Searching films that contain palladium for a wanted maximum atomic spin moment

The goal is a maximum atomic spin moment of 1.988 μB, within 0.060 μB. The candidates are 9 films that contain palladium. We calculate them one after the other with PBEsol, using SIESTA 5.4.2.

Earlier calculations provide one more number per candidate, the density of states near the Fermi level. See the table.

```
candidate       crystal structure                     film  DOS within 0.2 eV of the Fermi level (states/eV per atom)
SrFePdGe2(100)              I-4m2                    8.5 Å                                                      0.639
Mn2Co4Pd3(001)                  –  12 Å, Mn at the surface                                                      0.904
Ni3Pd(010)                 P2_1/m                    7.2 Å                                                      1.717
Co2Pd(001)                      –  12 Å, Co at the surface                                                      1.162
Ni2Pd3(111)                     –  11 Å, Ni at the surface                                                      1.911
CoPdSn2(10-10)              P-3m1                    3.4 Å                                                      1.272
FePdSi4(11-20)               R-3m                    3.8 Å                                                      0.518
Ni2CuPd(001)                    –   9 Å, Cu at the surface                                                      1.485
CoPd(11-20)               WC type                    6.6 Å                                                      1.339
```

Earlier results for films that contain palladium show a pattern. Those with a higher density of states near the Fermi level mostly have a smaller maximum atomic spin moment. This guides our choice. The first candidate is CoPdSn2(10-10). The calculation gives 1.161 μB. This falls short. We try Mn2Co4Pd3(001), with a lower density of states near the Fermi level of 0.904 states/eV per atom. It gives 4.171 μB. A straight line through the last two results puts the target at a density of states near the Fermi level of about 1.171 states/eV per atom. Of the crystals left, Co2Pd(001) comes nearest, with 1.162 states/eV per atom. It gives 2.026 μB. So this crystal is the one we wanted. We stop.